The density of states near the Fermi level of NdBi2BrO4 (P4/mmm) should come to 0.811 states/eV per atom, within 0.007 states/eV per atom. Calculations in VASP 6.6.1 with PBEsol show at which biaxial strain in the (001) plane this happens. Runs are possible only at -2.4, -1.2, 0, +1.2 and +2.4 %.

We start at 0 % and get 0.853 states/eV per atom. This exceeds the target, but one result cannot say which way to move. A second run at +2.4 % gives 0.889 states/eV per atom. A linear estimate places the target at about −2.8 %. Since −2.4 % is the nearest available setting, the next run uses it and gives 0.749 states/eV per atom. Since the results at −2.4 % and 0 % bracket the target, we try −1.2 % in between and get 0.809 states/eV per atom. With this result inside the tolerance, the search ends. It takes four runs in all. Between the runs, an interpolation puts exactly 0.811 states/eV per atom at about −1.15 %.

The following table gives every run, in the order it was made.

```
strain (%)	DOS within 0.2 eV of the Fermi level (states/eV per atom)
0	0.853
2.4	0.889
-2.4	0.749
-1.2	0.809
```